The goal is a crystal with a longitudinal speed of sound of 5.2 km/s. A deviation of up to 0.2 km/s is accepted. There are 14 crystals of space group C2/m to choose from. We calculate them one by one with PET-OMat-S in UPET.

The following table lists the mean nearest-neighbour distance of the candidates. All values come from earlier calculations.

| candidate | mean nearest-neighbour distance (Å) |
|---|---|
| Sr3Ir2S7 | 2.54 |
| Ti5CN4 | 2.12 |
| Hf4CdPt | 2.94 |
| TaPb2BiS6 | 2.58 |
| Ta4Co7Ag | 2.50 |
| Ta6C5 | 2.15 |
| Ti3CN2 | 2.13 |
| Sc2GaIn2N5 | 2.22 |
| YSc8AlGa2N12 | 2.19 |
| CrMo3N2 | 2.04 |
| Ta5MoC6 | 2.21 |
| NaFeS2O8 | 1.60 |
| AlIn4N5 | 2.23 |
| Co4Ru | 2.48 |

For crystals of space group C2/m, a larger mean nearest-neighbour distance mostly goes with a lower longitudinal speed of sound. The search uses this trend to pick candidates.

For Co4Ru, the first candidate, the longitudinal speed of sound is 5.5 km/s. Too high. The next candidate should have a larger mean nearest-neighbour distance. Sr3Ir2S7, at 2.54 Å, gives 3.9 km/s. The value falls short of the target. A smaller mean nearest-neighbour distance is called for. Ta4Co7Ag has 2.50 Å and gives 5.1 km/s. This meets the target of 5.2 km/s, so the search ends here.